GaN (wurtzite): uniaxial strain along x required for a target pressure

Question: at which uniaxial strain along x does the pressure of GaN (wurtzite) reach 4.82 GPa, within 0.20 GPa? Answered by calculations with PBEsol in the unnamed plane-wave code. Settings that can be run are limited to -3, -2.4, -1.8, -1.2 and -0.6 %.

Run 1, at -1.2 %, gives 2.33 GPa. Value too low at this point. Because stretching a crystal lowers the pressure in it, the correction points toward -1.8 %. Run at -1.8 %: 3.54 GPa. A straight line through the last two runs reaches the target at about -2.43 %. Nearest available setting -2.4 %: 4.79 GPa. The target was 4.82 GPa, and this result is within tolerance. Done.